Calculations with LDA (VWN), run in FLEUR MaX-R8.1, are used here to find which of 10 crystals of space group P4/mmm that contain platinum has a density of states near the Fermi level of 1.11 states/eV per atom, within a tolerance of 0.03 states/eV per atom, testing one candidate at a time. The crystal structures used here had been relaxed beforehand with a different method, PBE. The mean atomic mass of every candidate is already known and is listed in the table below.

| candidate | mean atomic mass (u) |
|---|---|
| Nb2CuPt | 111.11 |
| Al2CoPt | 76.99 |
| Ta2CuPt | 155.13 |
| Sr2FePtO6 | 52.22 |
| NiPt | 126.89 |
| Ti2CuPt | 88.59 |
| Fe3Co2Pt | 80.08 |
| Sr2MnPtO6 | 52.13 |
| Zr2CuPt | 110.27 |
| Fe3Pd2Pt | 95.91 |

Earlier results for crystals of space group P4/mmm that contain platinum show that those with a higher mean atomic mass mostly have a higher density of states near the Fermi level as well. This trend guides the choice among the candidates.

For Fe3Pd2Pt, tried first, the density of states near the Fermi level is 0.70 states/eV per atom.

The result is below the target. Turning to a crystal with a higher mean atomic mass, we pick Nb2CuPt (111.11 u) and get 1.11 states/eV per atom.

With this, the target of 1.11 states/eV per atom is met within the tolerance, and the search among the crystals is over.